Which strain along a shortest lattice vector under uniaxial stress gives Bi2Te3 (single layer) a band gap of 0.790 eV within 0.007 eV? Runs with PBEsol in GPAW 26.7.0 answer this. Runs are possible only at 0, +1, +2 and +3 %.

At 0 %: 0.936 eV. +1 % is tried next, as the first run, made at the outermost setting, came out too high and left settings on one side only. Result: 0.896 eV.

A straight line through the last two results points to about +3.6 %. The nearest setting, +3 %, gives 0.787 eV. The search is complete after three runs, as this result lies within tolerance.